**Finding the biaxial strain in the (0001) plane that gives LaYH6O6 (P-6) a target minimum direct gap**

The question is at which biaxial strain in the (0001) plane the minimum direct gap of LaYH6O6 (P-6) reaches 3.776 eV, within 0.003 eV. I approached it with PBE calculations in GPAW 26.7.0. These values refer to structures relaxed beforehand with r2SCAN. Please keep in mind that only -2.4, -1.2, 0, +1.2 and +2.4 % can be computed. Intermediate settings are not accessible.

At +1.2 %, the calculation gives 3.785 eV.

Too high, but with only one run the direction is unknown. A run at +2.4 % gave 3.771 eV.

The search ends without a suitable setting. The target of 3.776 eV lies between the results for +1.2 % and +2.4 %, which are neighbouring settings, but neither result falls within the tolerance. The closer of the two is +2.4 %, with 3.771 eV. A linear interpolation between the two results reaches the target at roughly +2.0 %.